Among 8 crystals that contain tin, we look for one with a volume per atom of 26.10 Å³ ± 0.60 Å³. Candidates are calculated one by one with PET-MAD-S 1.6 in UPET 0.3.1. For all candidates, the mean atomic mass is already available:

| candidate | structure | mean atomic mass (u) |
|---|---|---|
| Cd2SnPb2Se5 | R3m | 115 |
| Ti3SnO8 | Immm | 33 |
| Sn2SeS | R-3m | 87 |
| Ni3Cu3Sn2 | Pm | 76 |
| Hf2GeSnO8 | Cmmm | 56 |
| Mg2SnO4 | spinel | 33 |
| MgSnPb3S5 | I4mm | 92 |
| Cu2AgSn | R3m | 88 |

Since earlier results for crystals that contain tin mostly pair a higher mean atomic mass with a larger volume per atom, the search is guided by the mean atomic mass. MgSnPb3S5 is calculated first and gives 25.19 Å³. Too low, so next a crystal with a higher mean atomic mass: Cd2SnPb2Se5, at 115 u. It gives 26.35 Å³. That is the crystal we were looking for, found after two runs.